Here the share of Hf replaced by Bi serves as the setting to be tuned. The goal is a lattice parameter a of 4.5623 Å for Hf4N3 (I4/mmm), within 0.0100 Å, as calculated with CHGNet 0.3.0 in the chgnet package. The available runs cover the settings 0, 5, 12.5 and 25 %. No other setting can be run.

The search begins at 0 %, which gives 4.5367 Å. The first run was made at an extreme setting. Its result was too low. This left only the settings on one side as candidates. The next choice was 12.5 %, which gave 4.6937 Å. The target falls between the values obtained at 0 % and 12.5 %. A run at 5 %, which lies in between, gives 4.5903 Å. The target of 4.5623 Å is not reached within the tolerance by any available setting. It lies between the results for 0 % and 5 %, which are neighbours in the range. The result for 0 % is nearer, at 4.5367 Å. A linear estimate puts the target at about 2.4 %.